# The density of states near the Fermi level of Zr2Au (I4/mmm) as a function of thickness of a film with (100) faces: work so far

The question for Zr2Au (I4/mmm) is at which thickness of a film with (100) faces its density of states near the Fermi level reaches 1.003 states/eV per atom, within 0.010 states/eV per atom. We answer it with PBE calculations in the unnamed plane-wave code. Only the settings 5, 6.6, 8.3 and 9.9 Å are available for runs.

At 5 Å, the starting point, the result is 1.419 states/eV per atom. The first run already used the setting at the end of the range, and its value came out too high. Only settings on one side remain, so the next run used 6.6 Å, which gave 1.240 states/eV per atom. The change went the right way but fell short. Moving on to 8.3 Å gives 1.041 states/eV per atom. The direction was right, but the step was too short. At 9.9 Å, further along, the result is 1.006 states/eV per atom. The value is within the tolerance, and we stopped the search at this point, after four runs in total.